Screening crystals with the cubic perovskite structure for a target elastic constant C44

Among 12 crystals with the cubic perovskite structure, the aim is an elastic constant C44 of 224.15 GPa within 6.00 GPa. Candidates are calculated one after another with PBEsol in GPAW 26.7.0. From earlier calculations, the formation energy of every candidate is already known, as listed below.

| candidate | formation energy (eV/atom) |
|---|---|
| CsPbCl3 | -1.558 |
| SrSiO3 | -2.849 |
| BaGeO3 | -2.208 |
| KPbCl3 | -1.443 |
| AlInO3 | -1.878 |
| PbZrO3 | -2.495 |
| RbGeI3 | -0.966 |
| BaVO3 | -2.742 |
| CsScCl3 | -2.032 |
| NaCdF3 | -2.217 |
| SnPbO3 | -1.431 |
| GeSnO3 | -1.075 |

Earlier results for crystals with the cubic perovskite structure show that those with a higher formation energy mostly have a lower elastic constant C44. This guides the choice of candidates.

A first calculation, for BaVO3, yields an elastic constant C44 of 134.73 GPa. The next candidate, SrSiO3, has a lower formation energy (-2.849 eV/atom), as the last result was too low. It gives 220.61 GPa. That is close enough to 224.15 GPa, so the search stops after two runs.